Screening of crystals that contain arsenic for a specified maximum zone-centre phonon frequency without LO shift

Among 12 crystals that contain arsenic, a crystal with a maximum zone-centre phonon frequency without LO shift of 820.7 cm⁻¹, within 20.0 cm⁻¹, was sought by calculating the maximum zone-centre phonon frequency without LO shift of one candidate after another with PBE in the unnamed plane-wave code.

For each candidate, the mean nearest-neighbour distance had already been calculated. These values are as follows.

| candidate | structure | mean nearest-neighbour distance (Å) |
|---|---|---|
| MoSiAs | P4/nmm | 2.570 |
| K2TaAsO6 | Fm-3m | 2.068 |
| TaNb3AsP3 | Cm | 2.551 |
| Al2SbAs2P | Cm | 2.439 |
| In4CdAs4Te | R3m | 2.692 |
| In5As3P2 | Imm2 | 2.619 |
| GaCoCuAs | Pmn2_1 | 2.359 |
| Mg4SiSn3As8 | P3m1 | 2.523 |
| SnAs2H5CI3 | Amm2 | 1.862 |
| AlInSbAs | R3m | 2.644 |
| Li2BiAsF12 | P-1 | 1.912 |
| Ca4NbAsS8 | C2/m | 2.555 |

Earlier results for crystals that contain arsenic show that those with a larger mean nearest-neighbour distance mostly have a lower maximum zone-centre phonon frequency without LO shift, and this trend guided the choice.

Starting with AlInSbAs, the calculation gives a maximum zone-centre phonon frequency without LO shift of 294.0 cm⁻¹.

Since the value falls short of the target, the next candidate is Al2SbAs2P, whose mean nearest-neighbour distance is smaller at 2.439 Å. Its result is 406.0 cm⁻¹.

Too low a value calls for a smaller mean nearest-neighbour distance, so GaCoCuAs, with 2.359 Å, follows and gives 265.2 cm⁻¹.

With GaCoCuAs, the result moved away from the target despite the rule of thumb, a sign that the mean nearest-neighbour distance does not account for everything. Since the value falls short of the target, the next candidate is K2TaAsO6, whose mean nearest-neighbour distance is smaller at 2.068 Å. Its result is 812.4 cm⁻¹.

Its result meets the target of 820.7 cm⁻¹ within the tolerance, which identifies it as the crystal sought.